**The formation energy of crystals that contain titanium: a screening study**

PBE calculations in CP2K, done one candidate at a time, are used to find which of 11 crystals that contain titanium has a formation energy within 0.080 eV/atom of -0.553 eV/atom. Earlier calculations provide the volume per atom of all candidates, listed here.

| candidate | volume per atom (Å³) |
|---|---|
| TiAl2Ru (F-43m) | 14.6 |
| ZrHf2TiSi4 (Pmm2) | 17.2 |
| ZrTi (P-3m1) | 20.4 |
| HfTiPb2O6 (P4/m) | 13.4 |
| TiNbSi2 (Pmmm) | 15.3 |
| ZrTiSi2N4O2 (P1) | 14.7 |
| Ba2ZrTiO6 (P4mm) | 14.5 |
| TiTa3C4 (Pm-3m) | 10.9 |
| Ti3VSi4 (Pmmm) | 14.3 |
| Ti5SiN8 (R-3m) | 10.6 |
| Ti4PtSi3 (Pm) | 15.7 |

Earlier results for crystals that contain titanium show that those with a larger volume per atom mostly have a higher formation energy, and we use this to guide the choice. Starting with Ti5SiN8, we obtain -1.237 eV/atom. The result is too low. Going to a larger volume per atom leads us to TiTa3C4 (volume per atom 10.9 Å³), with a result of -0.832 eV/atom. Since the result is below the target, the next candidate should have a larger volume per atom. We choose HfTiPb2O6 (13.4 Å³), which gives -2.445 eV/atom. The result for HfTiPb2O6 moved away from the target, against the rule of thumb, so the volume per atom is not the only factor. We continue the search. Because the last result is too low, the next choice is ZrHf2TiSi4, a crystal with a larger volume per atom (17.2 Å³). It gives -0.497 eV/atom. The result is within the tolerance, so this is the crystal we were looking for.